Which biaxial strain in the (001) plane gives Hf2S3O (P2_1) an in-plane stress of -3.914 GPa, within 0.400 GPa? To find out, we calculate the in-plane stress with PBE in GPAW at several settings. We can carry out runs at -2.4, -1.2, +1.2 and +2.4 % and at no other settings.

The search opens with a run at -1.2 %, which gives -2.060 GPa. So far the value is too high. Physics gives a clear hint here: more stretching needs more tensile stress. Following that hint, we move to -2.4 % and obtain -4.190 GPa. This is within the tolerance, and the search ends here after two runs. Interpolation between the runs places exactly -3.914 GPa at about -2.24 %.